This search asks which of 10 crystals that contain palladium reaches a maximum atomic spin moment of 3.0 μB, within 0.1 μB. The maximum atomic spin moment is computed for a single candidate at each step, with r2SCAN+rVV10 in VASP 6.6.1.

The table below lists the volume per atom for every candidate, taken from earlier calculations.

```
candidate	structure	volume per atom (Å³)
CoPd	CsCl type	13.586
EuPd2	cubic Laves	19.180
Fe2CoPd	P3m1	12.633
FePd3	Cu3Au type	14.259
MnFePd2	I-4m2	14.120
FePd	CsCl type	13.912
Fe3Pd	Cu3Au type	12.882
CoPd	WC type	12.987
MnPd3	Cu3Au type	14.709
Ni3Pd	R-3m	11.762
```

We let earlier results for crystals that contain palladium guide the choice. In those, the ones with a larger volume per atom mostly have a larger maximum atomic spin moment. First up is EuPd2. Its maximum atomic spin moment is 6.5 μB. That is too high, so the next candidate should have a smaller volume per atom: MnPd3, with 14.709 Å³. It gives 4.1 μB. From a straight line through the last two points, the target should sit at a volume per atom of about 12.660 Å³. Fe2CoPd, at 12.633 Å³, is the closest one left and gives 3.0 μB. This is close enough, so the search ends with this crystal after three runs.